The search varies the biaxial strain in the (100) plane until the in-plane stress of W2Si3Ge (Amm2) matches 7.6 GPa within 2.0 GPa, using PBEsol in Quantum ESPRESSO. Runs are possible at -3, -1.5, +1.5 and +3 % only.

A first run at +3 % returns 14.0 GPa. The value so far is too high. Since more stretching needs more tensile stress, the search moves to +1.5 %, which gives 7.7 GPa. This result is close enough to 7.6 GPa, and the search ends after two runs.